This search covers 13 films that contain germanium. The target is an ionisation energy of 6.6 eV, within 0.1 eV, and each candidate gets its own PBE run in SIESTA 5.4.2. The relaxed structures come from PBEsol.

We already have the band gap of every candidate from earlier calculations. The table shows them.

```
candidate          crystal structure              film  band gap (eV)
SiGe2Sn(11-20)                   R3m   8.2 Å, H-capped          1.155
Al2Ga2GeO8(001)                 C2/m             7.6 Å          1.276
Al4GeO8(001)                    C2/m            22.7 Å          2.051
HfGeO4(010)                   P2_1/m             5.8 Å          4.507
GeTe(11-20)                      R3m            10.4 Å          0.600
Ge3Pb(11-20)                    P3m1             4.2 Å          0.465
ZnGeN2(100)                   Pna2_1             5.4 Å          1.731
GeSb2Te2Se2(0001)               R-3m            13.0 Å          0.492
HfGeTe4(110)                  Cmc2_1             3.8 Å          1.181
GeSn(110)                zinc blende  10.8 Å, H-capped          0.635
SiGeSn(11-20)                   P3m1   8.3 Å, H-capped          1.138
SiGeO4(100)                     Cmmm            12.1 Å          2.677
Ge4Te2SeS(010)                    Cm            10.0 Å          0.678
```

Among films that contain germanium, band gap and ionisation energy mostly rise together: a larger band gap tends to mean a higher ionisation energy. This guides our choice.

The search begins with GeTe(11-20). The result is 4.7 eV.

Since the result is too low, the next candidate has a larger band gap: SiGeO4(100), at 2.677 eV, giving 8.0 eV.

From the last two results, a straight line gives about 1.796 eV for the band gap. We take ZnGeN2(100) (1.731 eV) and get 5.5 eV.

Fitting a straight line to the last two results points to about 2.147 eV in band gap. Among those left, Al4GeO8(001) is nearest with 2.051 eV. Its result is 6.6 eV.

The result meets the target of 6.6 eV, so this is our crystal.